### Setting the mean nearest-neighbour distance of Sc5Al2N7 (R-3m) by way of the biaxial strain in the (0001) plane

We look for the biaxial strain in the (0001) plane that brings the mean nearest-neighbour distance of Sc5Al2N7 (R-3m) to 2.211 Å (tolerance 0.001 Å), calculating with PBE in VASP 6.6.1. Only a fixed set of settings can be run here: 0, +0.5, +1 and +1.5 %.

At +0.5 %, the result is 2.199 Å. We are too low at the moment. Since stretching a crystal usually moves its atoms apart, +1 % is the sensible next step. It comes out at 2.205 Å. The last two runs, joined by a straight line, point to about +1.50 %. So the next run is at +1.5 %, the nearest setting available, and it gives 2.211 Å. Close enough to the target of 2.211 Å. The search ends after three runs.